We want to find the biaxial strain in the (001) plane at which MgZnO2 (P4/mmm) has a band gap of 1.310 eV, to within 0.020 eV. The calculations use PBEsol in GPAW. Only the settings -1.2, 0, +1.2 and +2.4 % can actually be computed here.

Our first calculation is at 0 %, and it gives 1.557 eV.

This lies above the target. To see which way the value moves, we run at -1.2 % as well and get 1.699 eV.

Drawing a straight line through the last two results, we expect the target at about +2.1 %. At +2.4 %, the nearest setting we can use, the result is 1.302 eV.

That meets the target, so we stop after three runs.

Here are all of these runs together, in the order in which we did them.

```
strain (%)  band gap (eV)
0                   1.557
-1.2                1.699
2.4                 1.302
```